The task is to find the pressure at which Pt (fcc) has a density of states near the Fermi level of 1.75 states/eV per atom, within 0.01 states/eV per atom. The runs use r2SCAN in VASP. Only the following settings are available: 0, 4, 8 and 16 GPa.

First run: 8 GPa, giving 1.69 states/eV per atom.

This is too low. One run does not show the direction. A second run at 0 GPa gives 1.75 states/eV per atom. The tolerance is met. The search stops here.